Using PBEsol in GPAW, we calculate the surface energy of 11 films that contain indium one by one until a value of 1.87 J/m², within 0.06 J/m², is found.

For each candidate, the mean nearest-neighbour distance from earlier calculations is given below.

| candidate | crystal structure | film | mean nearest-neighbour distance (Å) |
|---|---|---|---|
| Ga3InAs4(010) | Cm | 6.1 Å | 2.471 |
| AlInSbAs(11-20) | R3m | 6.4 Å | 2.570 |
| InCd3(010) | Immm | 8.3 Å | 2.910 |
| ScAlInN3(11-20) | P3m1 | 7.8 Å | 2.071 |
| Ga2InTl3C3(10-10) | P-62m | 16.0 Å | 2.346 |
| InBP2(11-20) | R3m | 7.3 Å | 2.083 |
| InAlN2(010) | Pna2_1 | 6.6 Å | 1.902 |
| In2O3(0001) | P3_121 | 9.8 Å | 2.077 |
| InN(110) | zinc blende | 7.0 Å | 2.101 |
| YInN2(110) | P4/mmm | 11.9 Å | 2.326 |
| InCuTe2(110) | I-42d | 4.4 Å | 2.568 |

The choice of candidates follows a trend from earlier results for films that contain indium: a larger mean nearest-neighbour distance mostly comes with a lower surface energy.

1. The calculation begins with InCuTe2(110) and yields 0.33 J/m².
2. To raise the result, we select InAlN2(010), with a smaller mean nearest-neighbour distance of 1.902 Å. Its value is 1.87 J/m².

With a result matching 1.87 J/m², this crystal is the one sought, identified after two runs.